## A search of crystals of space group Pmmm for a specified density of states near the Fermi level

Among 10 crystals of space group Pmmm, one is sought whose density of states near the Fermi level equals 0.58 states/eV per atom within 0.02 states/eV per atom. The candidates are calculated one after the other with LDA in FLEUR MaX-R8.1. The structures entering these calculations were taken from an earlier relaxation with PBEsol.

The table below lists the mean atomic mass of each candidate, which is already known.

```
candidate   mean atomic mass (u)
ZrVSi2                      49.6
FeCoNiPd                    70.0
MnCoNiPt                    91.9
ZrTaSi2                     82.1
CoNiIrMo                   101.4
TiAl2Mo                     49.4
Zr2TiTaSi4                  65.5
ScCoH2                      26.5
TiNbMo2N4                   48.6
CoNiMo2                     77.4
```

Earlier results for crystals of space group Pmmm show that those with a higher mean atomic mass mostly have a higher density of states near the Fermi level. This guides the choice of candidates.

The search begins with CoNiIrMo. Its density of states near the Fermi level is calculated to be 1.07 states/eV per atom. The value is too high. Taking ZrVSi2 next, whose mean atomic mass is 49.6 u and thus lower, gives 0.74 states/eV per atom. Since the value is too high, a candidate with a lower mean atomic mass is chosen, namely TiNbMo2N4 (48.6 u). The calculation gives 0.59 states/eV per atom. This crystal therefore satisfies the condition, and the search ends after three runs.